Among 14 crystals of space group P4/mmm, I wanted to find one with a formation energy of −2.173 eV/atom, allowing 0.100 eV/atom. Rather than calculating all of them, I computed the formation energy with PBE in VASP 6.6.1 for one candidate after another.

Earlier calculations provide the mean nearest-neighbour distance of every candidate, and I collect them here.

\begin{tabular}{lr}
\hline
candidate & mean nearest-neighbour distance (Å) \\
\hline
KScTi2O6 & 2.075 \\
LaTiSeO2 & 2.295 \\
KLiBr2 & 3.272 \\
HfZn5Ni & 2.563 \\
TaAlW4Mo2 & 2.753 \\
Al4Ni3Pt & 2.532 \\
Fe2NiPt & 2.558 \\
HfTi3N4 & 2.102 \\
Cs2BaPbCl6 & 3.135 \\
ScTaSn2O6 & 2.150 \\
Sm2TiAlO6 & 2.059 \\
Zn4Bi2S & 2.789 \\
MnAlInNi & 2.624 \\
YMn2Ge2C & 2.254 \\
\hline
\end{tabular}

My choice is guided by earlier results for crystals of space group P4/mmm, in which those with a larger mean nearest-neighbour distance mostly also show a higher formation energy.

I began with HfZn5Ni, for which the formation energy comes out as −0.189 eV/atom. Too high. The next choice is therefore Sm2TiAlO6, with a smaller mean nearest-neighbour distance of 2.059 Å. Its result is −3.163 eV/atom. On a linear estimate, the target corresponds to a mean nearest-neighbour distance of about 2.227 Å. Among the candidates not yet tried, YMn2Ge2C is closest with 2.254 Å. Its result is −0.386 eV/atom. A straight line through the last two results puts the target at a mean nearest-neighbour distance of about 2.129 Å. Of the remaining candidates, ScTaSn2O6 comes nearest, at 2.150 Å, and it gives −2.239 eV/atom. This is the crystal I was looking for, so the search ends here, after four runs.